## Search over pressure for a target lattice parameter b in Hf3TiO8 (Pmmm)

For Hf3TiO8 (Pmmm), we look for the pressure that gives a lattice parameter b of 4.983 Å within 0.002 Å, using rev-vdW-DF2 calculations in CP2K. The setup permits runs at 0, 1.5, 3 and 4.5 GPa. No intermediate or further settings enter the calculation.

Starting at 0 GPa, we find 4.989 Å. The current value is too high. Since pressure usually shortens the lattice parameters, the search moves to 1.5 GPa, which gives 4.979 Å. Between the adjacent settings 0 GPa and 1.5 GPa the result passes the target of 4.983 Å, but neither value is close enough. The best available is 1.5 GPa, which gives 4.979 Å. A linear estimate puts the target at about 0.9 GPa.